# Screening crystals of space group I-4 for a chosen elastic constant C11

The task is to find which of 11 crystals of space group I-4 has an elastic constant C11 of 231.8 GPa, within 10.0 GPa. The elastic constant C11 is calculated for one candidate at a time, with PET-OMat-S in UPET 0.3.1. Earlier calculations give the volume per atom for every candidate. They are listed below.

| candidate | volume per atom (Å³) |
|---|---|
| ZrGe5Pb4 | 32.824 |
| Al2GaBN4 | 9.581 |
| SrCdSn2P4 | 28.873 |
| LiCdAgSiSe4 | 25.462 |
| Cu2GePbSe4 | 26.045 |
| LiGe2BiP4 | 23.297 |
| ZnAg2GeTe4 | 31.506 |
| VGaCu2Se4 | 22.490 |
| Si5PbN8 | 10.928 |
| ScAl2GaN4 | 11.878 |
| ZnAu2GeTe4 | 30.971 |

Among crystals of space group I-4, a larger volume per atom mostly goes with a lower elastic constant C11. The search uses this to pick candidates. The first run is for SrCdSn2P4. It gives 69.9 GPa. This is below the target. The next crystal is VGaCu2Se4, whose volume per atom of 22.490 Å³ is smaller. It gives 76.2 GPa. This result is too low. A crystal with a smaller volume per atom is therefore next. This is Si5PbN8, with a volume per atom of 10.928 Å³. It gives 321.2 GPa. The result is too high. So the search turns to a larger volume per atom. The choice is ScAl2GaN4, at 11.878 Å³. Its result is 237.0 GPa. This value is close enough to the target. No further crystal is checked.